The search covers 12 crystals that contain cadmium, looking for one with a band gap of 2.52 eV, within 0.05 eV. Each candidate is calculated separately with HSE06@PBE in GPAW 26.7.0. These calculations start from structures that had already been relaxed with r2SCAN. The following table lists the known mean atomic mass of each candidate.

| candidate | structure | mean atomic mass (u) |
|---|---|---|
| Cd2TeSe | Cm | 107.8 |
| ZnCd3Te2Se2 | Cm | 102.0 |
| Zn3CdSeS3 | Amm2 | 60.5 |
| Mg3Zn2Cd3O8 | Pmm2 | 41.8 |
| Mg3Zn2Cd3S8 | C2/m | 49.8 |
| Cd6Te3Se2S | Cm | 103.9 |
| ZnCd3Se2S2 | P3m1 | 78.1 |
| Cd4TeS3 | Cm | 84.2 |
| Hf4ZnCdO10 | Amm2 | 65.7 |
| In2CdSe4 | I-4 | 94.0 |
| CdS | P6_3mc | 72.2 |
| KCdGeO3F | P-6m2 | 41.6 |

The search is guided by earlier results for crystals that contain cadmium, in which a higher mean atomic mass usually came with a smaller band gap. Calculated first, Mg3Zn2Cd3O8 yields a band gap of 2.34 eV. The value falls short, which calls for a lower mean atomic mass. Next comes KCdGeO3F, with 41.6 u, and it yields 2.53 eV. This is the crystal the search was looking for, found after two runs.